**Screening films that contain vanadium for a target density of states near the Fermi level**

The search covers 11 films that contain vanadium, with the goal of a density of states near the Fermi level of 1.102 states/eV per atom within 0.040 states/eV per atom. One candidate at a time is calculated with PBEsol, run in the unnamed plane-wave code. The table below gives the mean nearest-neighbour distance of each candidate, taken from earlier calculations.

| candidate | crystal structure | film | mean nearest-neighbour distance (Å) |
|---|---|---|---|
| V8Au(110) | I4/mmm | 6.3 Å | 2.5282 |
| VO2(100) | P4_2/mnm | 9.1 Å | 1.8255 |
| Nb2V2CN3(100) | Imm2 | 4.3 Å | 1.9959 |
| V8Pt(101) | I4/mmm | 11.4 Å | 2.4601 |
| V4W3(101) | I4/mmm | 9.1 Å | 2.5297 |
| V2Mn5Fe3B10(100) | – | 7 Å, V at the surface | 1.9299 |
| V8N(100) | P4_2/mnm | 4.3 Å | 2.1399 |
| VNi2Si3(111) | – | 12 Å, V at the surface | 2.2992 |
| V8Ag5Pd5(001) | – | 7 Å, Ag at the surface | 2.5004 |
| TiV2C2(11-20) | R-3m | 10.3 Å | 1.9764 |
| NbVC2(11-20) | P-6m2 | 5.9 Å | 1.9902 |

Previous work on films that contain vanadium indicates that a larger mean nearest-neighbour distance usually accompanies a higher density of states near the Fermi level. This relation helps decide which candidate to try next.

For V8Ag5Pd5(001), the first candidate, the result is 0.948 states/eV per atom.

Since the last result is too low, V4W3(101) is chosen next for its larger mean nearest-neighbour distance of 2.5297 Å. The calculation gives 1.062 states/eV per atom.

This is the crystal the search was looking for, so no further candidates need to be checked.